Selecting among crystals of three elements by formation energy

This section looks for one among 10 crystals of three elements with a formation energy of -2.71 eV/atom, within 0.09 eV/atom. Candidates are calculated one at a time with MACE-MPA-0+D3(BJ) in MACE 0.3.16.

The mean atomic mass is already known for all candidates. It is given in the table below.

| candidate | mean atomic mass (u) |
|---|---|
| AlIn2Se3 (P1) | 82.26 |
| Si3GeO8 (P3) | 23.74 |
| BiSbI6 (P312) | 136.52 |
| WMoTe4 (P-6m2) | 131.70 |
| Ti2SnO6 (C222) | 34.49 |
| Al5SbAs4 (R3m) | 55.64 |
| CsNiCl3 (P6_3/mmc) | 59.59 |
| Bi3SbSe6 (R-3m) | 122.25 |
| LaTa3O9 (Pnma) | 63.52 |
| ZnGeO3 (Amm2) | 37.20 |

For crystals of three elements, a higher mean atomic mass mostly goes with a higher formation energy. The search uses this as a guide. The search begins with CsNiCl3, which gives -1.41 eV/atom. This is too high. So the next candidate should have a lower mean atomic mass. It is Si3GeO8, with a mean atomic mass of 23.74 u. It gives -2.67 eV/atom. This meets the target of -2.71 eV/atom: Si3GeO8 gives -2.67 eV/atom. The search needed two runs.